The task is to find the biaxial strain in the (0001) plane at which the mean nearest-neighbour distance of HfSeS (P3m1) reaches 2.571 Å, within 0.001 Å. This is determined by calculations with rev-vdW-DF2 in CP2K. Permitted settings for the runs: -3.6, -2.4, -1.2 and 0 %.

The first run, at -3.6 %, gives 2.561 Å. The current result is too low. Since stretching a crystal usually moves its atoms apart, the next run uses -2.4 %, on the side this indicates. It gives 2.571 Å. This is within the tolerance, and the search ends.